Determination of the biaxial strain in the (001) plane yielding a specified volume per atom for MgGe2SnN4 (Cm)

The question is at which biaxial strain in the (001) plane the volume per atom of MgGe2SnN4 (Cm) comes to 13.58 Å³, within 0.04 Å³. It was answered by calculations with PET-MAD-S 1.6+D3(BJ) using UPET. Only the values -2.4, -1.2, 0, +1.2 and +2.4 % can be sampled in the calculations.

A first run was made at 0 % and gave 13.16 Å³. Because stretching a crystal usually gives it more volume, a value that is too low indicates on which side the next setting should lie. Accordingly, +1.2 % was tried, with a result of 13.38 Å³. By a linear estimate, the target is reached at about +2.3 %. The run at the nearest setting, +2.4 %, yielded 13.61 Å³. The target of 13.58 Å³ was thus met within the tolerance, and no further runs were made.